# Matching a set electron affinity within films with (100) faces

Which of the 11 films with (100) faces reaches an electron affinity of 3.6 eV, within 0.1 eV, follows from calculations with PBE in VASP, run for one candidate at a time. Each candidate already has a calculated band gap from earlier work, listed here:

```json
[
  {"candidate": "AlIn2SbAs2(100)", "crystal structure": "Imm2", "film": "6.5 Å", "band gap (eV)": 0.329},
  {"candidate": "ZnO(100)", "crystal structure": "P4_2/mnm", "film": "11.2 Å", "band gap (eV)": 0.988},
  {"candidate": "YScN2(100)", "crystal structure": "P4/nmm", "film": "6.7 Å", "band gap (eV)": 1.032},
  {"candidate": "Mg2Ti3O8(100)", "crystal structure": "C2/m", "film": "4.9 Å", "band gap (eV)": 2.793},
  {"candidate": "Al3AsP2(100)", "crystal structure": "I-4m2", "film": "5.9 Å", "band gap (eV)": 0.394},
  {"candidate": "Al3Ga2As2P3(100)", "crystal structure": "Imm2", "film": "4.0 Å", "band gap (eV)": 2.038},
  {"candidate": "In3Sb2P(100)", "crystal structure": "I-4m2", "film": "9.1 Å", "band gap (eV)": 0.467},
  {"candidate": "CaCdF4(100)", "crystal structure": "Pmmn", "film": "7.8 Å", "band gap (eV)": 3.782},
  {"candidate": "Zn2CdO3(100)", "crystal structure": "C2", "film": "5.1 Å", "band gap (eV)": 1.023},
  {"candidate": "CsNa2BO3(100)", "crystal structure": "Pmmn", "film": "5.9 Å", "band gap (eV)": 1.617},
  {"candidate": "GeTe(100)", "crystal structure": "Pnma", "film": "12.0 Å", "band gap (eV)": 0.710}
]
```

For films with (100) faces, earlier results link a larger band gap to a smaller electron affinity in most cases. The choice of the next candidate follows this trend.

Starting with YScN2(100), the search obtains 2.1 eV.

That is too low, so the next candidate has a smaller band gap: AlIn2SbAs2(100), with a band gap of 0.329 eV. It gives 4.5 eV.

The last two results, joined by a straight line, point to a band gap of about 0.593 eV. GeTe(100) (0.710 eV) lies nearest and gives 3.6 eV.

The search ends here, after three runs, with this crystal as the answer.